PBE calculations in VASP locate the share of Ga replaced by B that gives GaAlN2 (P3m1) a mean nearest-neighbour distance of 1.7800 Å, within 0.0100 Å. We can run calculations only at 0, 33.3, 66.7 and 100 %.

Starting at 66.7 %, the result is 1.7151 Å. The value falls short of the target. A single run gives no direction, so we try 33.3 % next and get 1.7834 Å.

That meets the target of 1.7800 Å within the tolerance, and the search stops. Exactly 1.7800 Å falls at approximately 35.0 % when we interpolate between runs.